**Search over biaxial strain in the (001) plane for the density of Si2GeO6 (C2)**

Calculations with PET-OMAD-S in UPET were used to find the biaxial strain in the (001) plane at which the density of Si2GeO6 (C2) came to 3.26 g/cm³, to within 0.01 g/cm³. Runs were available for -2.4, -1.6, -0.8 and 0 %, and only for these.

The search began at -2.4 %, which gave 3.30 g/cm³.

It is known that stretching a crystal usually lowers its density. With the value too high, -0.8 % was chosen next and gave 3.21 g/cm³.

The straight line through the last two points crossed the target at about -1.69 %. At -1.6 %, the nearest setting, the result was 3.25 g/cm³.

This lay close enough to 3.26 g/cm³, and the search was ended after three runs.